### Finding the biaxial strain in the (11-20) plane that gives SiGe3 (R3m) a chosen mean nearest-neighbour distance

My aim was to find the biaxial strain in the (11-20) plane for which the mean nearest-neighbour distance of SiGe3 (R3m) comes to 2.440 Å with an accuracy of 0.003 Å. I did this with Tersoff in LAMMPS 22 Jul 2025. My calculations are limited to the settings -2.4, -1.2, 0, +1.2 and +2.4 %.

The first calculation was at 0 %, and the result was 2.412 Å.

Because stretching a crystal usually moves its atoms apart, and my value was too low, I tried +2.4 % next and obtained 2.439 Å.

That is close enough to the target of 2.440 Å, and the search ended after two runs.